### The bulk modulus across crystals that contain germanium and the search for a target value

Among 12 crystals that contain germanium, we look for a bulk modulus of 129.74 GPa, within 6.00 GPa, and run SevenNet-0 in SevenNet on one candidate at a time.

The table below lists the mean nearest-neighbour distance of every candidate from earlier calculations.

```
candidate   structure  mean nearest-neighbour distance (Å)
GeSnO4           Cmmm                               1.9519
SiGeO4           Cmmm                               1.8226
Si5Ge3PbC3         Cm                               2.0655
ZrGeO4           Pmmm                               1.9904
GeO2             C2/m                               1.9150
Sc2SiGe          Amm2                               2.6411
ZrSiGeSnO8       Pmmm                               1.9225
Al2GeSe         I-42d                               2.4802
ZnCdSiGeO6         R3                               1.8836
Ni3PdGe4           Pm                               2.4001
Mn2SiGe          P2_1                               2.3377
ScGeSbTe4        Cccm                               2.9574
```

Earlier results for crystals that contain germanium show that those with a larger mean nearest-neighbour distance mostly have a lower bulk modulus. This guides the choice of candidates. ScGeSbTe4 comes first and gives 40.48 GPa. The value falls short, so we move to Ni3PdGe4, with a smaller mean nearest-neighbour distance of 2.4001 Å. It returns 133.09 GPa. This crystal is the one the search looks for, so it ends here.